At which share of Zn replaced by Cd does the lattice parameter b of Zn4SeS3 (Cm) reach 4.0591 Å, within 0.0200 Å? To answer this, calculations with optB88-vdW in CP2K are run at several settings. For this question we are restricted to runs at 0, 25, 50, 75 and 100 %.

At 75 %, the initial run gives a value of 4.1438 Å. The result is too high, but a single run leaves the direction open. A second calculation at 50 % gives 4.0473 Å. This lies within the tolerance of the target, so the search ends here. By interpolating between the results, we estimate that 4.0591 Å exactly would correspond to about 53.1 %.